### Search over biaxial strain in the (0001) plane for a target mean nearest-neighbour distance of GaAlN2 (P3m1)

The mean nearest-neighbour distance of GaAlN2 (P3m1) should reach 1.8985 Å within 0.0020 Å. The biaxial strain in the (0001) plane is varied to find the point. Method: PBEsol, program: VASP. The available settings are -2.4, -1.2, 0, +1.2 and +2.4 %. No others can be run.

The first run is at 0 %. It gives 1.9088 Å.
Stretching a crystal usually moves its atoms apart. The value so far is too high. So -1.2 % is tried next. It gives 1.8988 Å.
The target was 1.8985 Å. This result is within the tolerance. No further runs are needed.